Which pressure brings the lattice parameter c of CoB (Pnma) to 3.861 Å, give or take 0.001 Å? The calculations below, done with r2SCAN in GPAW, settle it. As for the grid, it covers 0, 2.5, 5 and 10 GPa and nothing in between, since no other settings could be run.

First try: 0 GPa, which gives 3.891 Å. So far the result is too high, and pressure usually shortens the lattice parameters. That points to 2.5 GPa, and running it gave 3.883 Å. A straight line through the last two runs reaches the target at about 9.4 GPa. The nearest available setting is 10 GPa, which gives 3.861 Å. That matches 3.861 Å within tolerance, so the search is done.